This section finds the strain along [1-100] under uniaxial stress at which the minimum direct gap of SnSe2 (CdI2 type) comes to 1.881 eV, within 0.010 eV, using calculations with QSGW in VASP 6.6.1. Structural relaxation was done beforehand with r2SCAN+D3(BJ), a different method from that of the calculations themselves. Calculations are available only at 0, +0.75, +1.5 and +2.25 %.

The first run, at 0 %, gives 2.139 eV.
At the first setting, which lies at the edge of the range, the value was too high. The search continues on the only side left, with +0.75 %, and the result is 2.056 eV.
Drawing a straight line through the last two results puts the target near +2.33 %. The run is made at +2.25 %, the nearest available setting, and gives 1.883 eV.
Since the value is now within the tolerance, no further runs are needed. The search took three runs in all.